The task is to find, among 16 crystals that contain fluorine, a crystal with a refractive index of 1.34. The tolerance is 0.05. The calculations use PBEsol in Quantum ESPRESSO 7.5, one candidate at a time.

For each candidate, earlier calculations provide the minimum direct gap. The table collects these values.

| candidate | minimum direct gap (eV) |
|---|---|
| Cs2TiF6 (P-3m1) | 5.06 |
| Cs2AgSbF6 (Fm-3m) | 3.04 |
| SrMgF4 (P4/nmm) | 5.92 |
| NaMgF3 (Cmcm) | 6.73 |
| K2NaAlF6 (Fm-3m) | 7.00 |
| SrCuTeF (P4/nmm) | 1.40 |
| Cs2IF (P4/mbm) | 3.16 |
| InF3 (R-3c) | 4.27 |
| CdHF (half-Heusler) | 2.13 |
| TiNF (half-Heusler) | 2.29 |
| RbMgF3 (cubic perovskite) | 7.29 |
| BeF2 (P6_222) | 8.20 |
| NaNF6 (Fm-3m) | 1.86 |
| MgF2 (P3_121) | 6.59 |
| ScTlF4 (P4/mmm) | 4.43 |
| Cs2NaYF6 (Fm-3m) | 7.08 |

Earlier results for crystals that contain fluorine show a pattern. Those with a larger minimum direct gap mostly have a lower refractive index. This guides our choice among them.

The search begins with CdHF, which gives 2.30. The value lies above the target. So the next candidate should have a larger minimum direct gap. We take SrMgF4, whose minimum direct gap is 5.92 eV. The result is 1.51. A linear estimate from the last two results points to a minimum direct gap of about 6.74 eV. The closest remaining candidate is NaMgF3, with 6.73 eV. Its result is 1.42. Drawing a straight line through the two latest results gives a minimum direct gap of about 7.45 eV. The nearest candidate left is RbMgF3, with a minimum direct gap of 7.29 eV. Its result is 1.50. The result for RbMgF3 is further from the target than before. This runs against the rule of thumb. Other factors besides the minimum direct gap play a part. The search continues. Since the result is too high, the next candidate has a larger minimum direct gap. It is BeF2, whose minimum direct gap is 8.20 eV. The calculation gives 1.33. This is within the tolerance of the target. This crystal is the one we were looking for.